Among 12 crystals that contain tin, one with a band gap within 0.080 eV of 0.680 eV is sought. Calculations are performed with PBE in SIESTA 5.4.2 for a single candidate at a time.

For each candidate, the volume per atom is available from earlier calculations. The values are as follows.

\begin{tabular}{lrr}
\hline
candidate & structure & volume per atom (Å³) \\
\hline
TiSi2SnO8 & Cmmm & 9.917 \\
SrCaSn2O6 & P4/mmm & 13.962 \\
AlCuSn & I4mm & 18.521 \\
SnPbBi2O6 & R-3 & 17.360 \\
InCu2Au2Sn & I4mm & 18.741 \\
MgTa2SnO8 & Amm2 & 14.115 \\
GeSnN2 & R3m & 17.768 \\
Ta3Sn & Cu3Au type & 18.978 \\
HfSnO4 & C2/m & 14.541 \\
Zr2SnN4 & Imma & 13.988 \\
MgSnTe2 & R-3m & 30.428 \\
InCuAg5Sn & Pmm2 & 18.381 \\
\hline
\end{tabular}

In earlier results for crystals that contain tin, the crystals with a larger volume per atom mostly have a smaller band gap. The search makes use of this. Ta3Sn is calculated first. Its band gap is 0.000 eV. This is too low, so a crystal with a smaller volume per atom is taken next. The choice is HfSnO4, with a volume per atom of 14.541 Å³, and it gives 2.143 eV. A straight line through the last two results puts the target at a volume per atom of about 17.570 Å³. Of the remaining candidates, GeSnN2 comes closest, at 17.768 Å³, and gives 0.633 eV. Accordingly, this is the crystal sought, and the search is concluded.